Finding the biaxial strain in its plane that gives AlGaTe2 (single layer) a chosen film height

In this part I wanted to find out at which biaxial strain in its plane the film height of AlGaTe2 (single layer) reaches 5.11 Å, within 0.01 Å. To answer this I ran calculations with PBEsol in Quantum ESPRESSO. Runs were possible only at -1.6, -0.8, 0, +0.8 and +1.6 %, so I had to choose from these values.

At 0 %, where I began, the value came out as 5.05 Å.

Since the result was too low and a single run did not show the direction, I ran a second calculation at −1.6 %, which gave 5.11 Å.

Since this lies within the tolerance, I took it as the final result and stopped.